# Searching films with (11-20) faces for a chosen ionisation energy

We search 13 films with (11-20) faces for an ionisation energy of 4.892 eV, within 0.080 eV. Candidates are calculated one by one with LDA in CP2K. The table below shows the band gap of each candidate, as found in earlier calculations.

```json
[
  {"candidate": "GaInSbP(11-20)", "crystal structure": "P3m1", "film": "8.4 Å", "band gap (eV)": 0.93},
  {"candidate": "GaTlAsP(11-20)", "crystal structure": "R3m", "film": "4.1 Å", "band gap (eV)": 1.19},
  {"candidate": "HgZnTe2(11-20)", "crystal structure": "R3m", "film": "8.9 Å", "band gap (eV)": 1.25},
  {"candidate": "SiGePbC(11-20)", "crystal structure": "P3m1", "film": "3.8 Å", "band gap (eV)": 0.76},
  {"candidate": "CdZnS2(11-20)", "crystal structure": "P3m1", "film": "3.9 Å", "band gap (eV)": 2.68},
  {"candidate": "Hg2TeS(11-20)", "crystal structure": "R3m", "film": "8.8 Å", "band gap (eV)": 0.69},
  {"candidate": "GeTe(11-20)", "crystal structure": "–", "film": "10 Å, Ge at the surface", "band gap (eV)": 0.63},
  {"candidate": "Zn3Cd2Se2S3(11-20)", "crystal structure": "R3m", "film": "5.9 Å", "band gap (eV)": 2.10},
  {"candidate": "AgBr(11-20)", "crystal structure": "wurtzite", "film": "17.4 Å", "band gap (eV)": 1.17},
  {"candidate": "ZnCdSe2(11-20)", "crystal structure": "P3m1", "film": "4.1 Å", "band gap (eV)": 2.46},
  {"candidate": "Ge3Pb2Te5(11-20)", "crystal structure": "–", "film": "10 Å, Pb at the surface", "band gap (eV)": 0.23},
  {"candidate": "LaCuO2(11-20)", "crystal structure": "R-3m", "film": "7.7 Å", "band gap (eV)": 2.07},
  {"candidate": "AlGaB2N4(11-20)", "crystal structure": "P3m1", "film": "5.8 Å", "band gap (eV)": 2.10}
]
```

Among films with (11-20) faces, those with a larger band gap mostly have a higher ionisation energy, according to earlier results. The search follows this. First comes Zn3Cd2Se2S3(11-20), with a result of 6.048 eV. The result exceeds the target, so a smaller band gap is needed. SiGePbC(11-20) has 0.76 eV and gives 4.879 eV. This crystal fits. No further candidate is needed.